Question: at which pressure does the Drude plasma energy of Mo (bcc) reach 9.216 eV, within 0.020 eV? Calculations with WC in FLEUR answer it. The structures were relaxed beforehand with PBEsol, a different method. Settings are limited to 0, 2.5, 5, 7.5 and 10 GPa.

At 2.5 GPa, the first run gives 8.957 eV. Too low. One run gives no direction, so the second is at 7.5 GPa, giving 9.142 eV. A straight line through the two latest runs hits the target at about 9.5 GPa. At 10 GPa, the nearest available setting, the result is 9.230 eV. This is within tolerance of the target, so the search ends.